**Identifying a crystal with the target change in volume per atom among point defects in crystals that contain sulfur**

The aim is to find, among 11 point defects in crystals that contain sulfur, a crystal whose change in volume per atom is within 0.2 % of −1.3 %. Each candidate is calculated in turn with r2SCAN+rVV10 in VASP 6.6.1. Previously calculated distances to the site's neighbours of the candidates are given in the table below.

| candidate | crystal structure | defect | mean distance to neighbours (Å) |
|---|---|---|---|
| NbMoSe3S | P3m1 | In-doped, cell of 36 atoms | 2.7535 |
| TaWSe2S2 | P3m1 | 25% P | 2.2984 |
| Cd3TeSeS | P3m1 | Bi-doped, −1.5% biaxial strain in the (0001) plane, cell of 24 atoms | 2.8207 |
| MnCr2S4 | spinel | In-doped, cell of 28 atoms | 2.4495 |
| TiMoTe2S2 | P-6m2 | In-doped, cell of 24 atoms | 2.6421 |
| VPtS4 | P-3m1 | Sb-doped, cell of 24 atoms | 2.4979 |
| TaWS4 | P-3m1 | Nb-doped, cell of 36 atoms | 2.4567 |
| ZrPtTeS3 | P3m1 | 16.7% As | 2.4735 |
| PtS2 | CdI2 type | 2.78% Sb | 2.6171 |
| HfSeS | Cm | 16.7% N | 2.0416 |
| NbSbS4 | P-6m2 | 25% W | 2.4457 |

For point defects in crystals that contain sulfur, earlier results indicate that the change in volume per atom is mostly larger where the distance to the site's neighbours is larger. This guides the choice. The search begins with Nb-doped TaWS4, with a change in volume per atom of 0.0 %. The value exceeds the target, so TaWSe2S2 with 25% P, with a smaller distance to the site's neighbours of 2.2984 Å, comes next and gives −3.3 %. A linear estimate from the last two results places the target at a distance to the site's neighbours of about 2.3943 Å. The closest remaining candidate is NbSbS4 with 25% W, at 2.4457 Å, which gives −1.2 %. The search therefore ends here, with this crystal as the one sought.